The question in this section is which of 12 crystals that contain magnesium has a band gap of 3.2 eV, to within 0.1 eV. The band gap was calculated one candidate at a time with TPSS in VASP. The crystal structures had already been relaxed with PBE before these calculations were done. The following table lists the known mean atomic mass of each candidate.

```json
[
  {"candidate": "MgMnTe2", "structure": "P-4m2", "mean atomic mass (u)": 83.6},
  {"candidate": "Mg3Al2N4", "structure": "C2/c", "mean atomic mass (u)": 20.3},
  {"candidate": "MgCd2Ag4Sn", "structure": "R-3m", "mean atomic mass (u)": 99.9},
  {"candidate": "MgTl2N2", "structure": "R-3m", "mean atomic mass (u)": 92.2},
  {"candidate": "Na2MgPb", "structure": "P6_3/mmc", "mean atomic mass (u)": 69.4},
  {"candidate": "MgSiN2", "structure": "Pna2_1", "mean atomic mass (u)": 20.1},
  {"candidate": "MgFeS2O8", "structure": "C2/m", "mean atomic mass (u)": 22.7},
  {"candidate": "Mg2CdPb", "structure": "Pmm2", "mean atomic mass (u)": 92.1},
  {"candidate": "Mg3ZnO4", "structure": "C2/m", "mean atomic mass (u)": 25.3},
  {"candidate": "MgGeN2", "structure": "Pna2_1", "mean atomic mass (u)": 31.2},
  {"candidate": "SrMgPt6O8", "structure": "Pm-3", "mean atomic mass (u)": 88.1},
  {"candidate": "CaMgO2", "structure": "P4/mmm", "mean atomic mass (u)": 24.1}
]
```

The choice of candidates was guided by earlier results for crystals that contain magnesium, in which a higher mean atomic mass is mostly accompanied by a smaller band gap.

For the first candidate, MgGeN2, the band gap is 2.6 eV.

The result falls short of the target, so MgSiN2 was chosen for its lower mean atomic mass (20.1 u). It gives 4.0 eV.

Based on a straight line through the last two results, the mean atomic mass needed is about 26.4 u. The closest remaining candidate is Mg3ZnO4 (25.3 u), giving 3.1 eV.

As this falls within the tolerance, this crystal is the one sought, and no further crystals were examined.